A screen of crystals of space group P3m1 by effective hole mass

Here the question is which of 15 crystals of space group P3m1 gives an effective hole mass of 0.89 mₑ. A deviation of 0.03 mₑ is allowed. The effective hole mass is calculated candidate by candidate, using r2SCAN in VASP 6.6.1.

The minimum direct gap of every candidate is known from earlier calculations. Here they are.

| candidate | minimum direct gap (eV) |
|---|---|
| ZnTe | 1.800 |
| Zn3Cd3Te5Se | 0.750 |
| ZnS | 2.728 |
| B3Sb2As | 1.166 |
| Mg4Te2SeS | 2.316 |
| MgPbS2 | 1.882 |
| Zn8Se3S5 | 2.028 |
| ZrSi7C8 | 0.895 |
| Zn2CdS3 | 1.939 |
| Mg8TeSe3S4 | 1.920 |
| BaTiO3 | 2.383 |
| Ca2Mg4Bi3Sb | 1.379 |
| YAl2GaN4 | 2.674 |
| Al3AsP2 | 2.913 |
| Al2GaAs2P | 1.884 |

Earlier results cover crystals of space group P3m1. In them, the effective hole mass is mostly larger where the minimum direct gap is larger. This helps decide which candidate to try.

The search begins with Mg8TeSe3S4. The effective hole mass is 0.49 mₑ. That is too low. So the next crystal should have a larger minimum direct gap. The choice is Mg4Te2SeS, with a minimum direct gap of 2.316 eV. It gives 0.56 mₑ. Too low. The next candidate needs a larger minimum direct gap. That is YAl2GaN4, at 2.674 eV. Its result is 0.87 mₑ. That is close enough to 0.89 mₑ. So this crystal is the answer. It took three runs.